Using VASP 6.6.1 with r2SCAN, several runs were made to find the pressure at which CuBSe2 (I-42d) has a volume per atom of 16.03 Å³, allowing a difference of 0.08 Å³. It should be kept in mind that runs are possible only at 0, 3, 6 and 12 GPa.

The first run, at 0 GPa, gives 16.91 Å³.

The current result is too high. From physics it is known that pressure lowers the volume per atom. Following this, the next run used 3 GPa and gave 16.43 Å³.

A linear estimate from the last two runs gives about 5.5 GPa. The next run is therefore made at 6 GPa, the nearest available setting, and gives 16.02 Å³.

The result is within the tolerance, so the search is complete after three runs.